For 10 crystals of space group P-43m that contain tin, the task is to find one whose longitudinal speed of sound equals 5.052 km/s within 0.070 km/s, by calculating the longitudinal speed of sound of single candidates in UPET with PET-OMAD-S.

The candidates and their previously known mean atomic masses are as follows.

| candidate | mean atomic mass (u) |
|---|---|
| Hf4Ni4Ge3Sn | 107 |
| HfTi3Ni4Sn4 | 86 |
| In7Au4Sn | 143 |
| Ge5Sn3 | 90 |
| SiSn7 | 107 |
| Si3Sn5 | 85 |
| Mg4Cu4SnSb3 | 70 |
| Mg4Cu4Sn3Sb | 69 |
| Mg4SnN4 | 30 |
| Si5Sn3 | 62 |

In earlier results for crystals of space group P-43m that contain tin, the mean atomic mass and the longitudinal speed of sound mostly move in opposite directions: a higher mean atomic mass goes with a lower longitudinal speed of sound. This trend is used in selecting the next candidate.

Starting with Ge5Sn3, a value of 3.943 km/s was obtained.

As the last result is too low, Si5Sn3, with a lower mean atomic mass (62 u), was calculated next and gave 5.056 km/s.

This crystal reproduces 5.052 km/s within the tolerance and is therefore the one that was looked for.